The biaxial strain in the (001) plane required for a prescribed minimum direct gap in In2SiGeO7 (Cm)

At which biaxial strain in the (001) plane does In2SiGeO7 (Cm) attain a minimum direct gap of 4.41 eV within 0.02 eV? I address this question with HSE06@PBE in GPAW. For the crystal structures, I relied on a prior relaxation performed with r2SCAN. The settings available to me were -1.5, 0, +1.5 and +3 %, and I have no results in between.

A first calculation at 0 % results in 4.27 eV.

This is too low, and a single run does not show which direction to take, so I run a second calculation at -1.5 %. It gives 4.41 eV. This matches the target of 4.41 eV within the tolerance, so I stopped the search after two runs.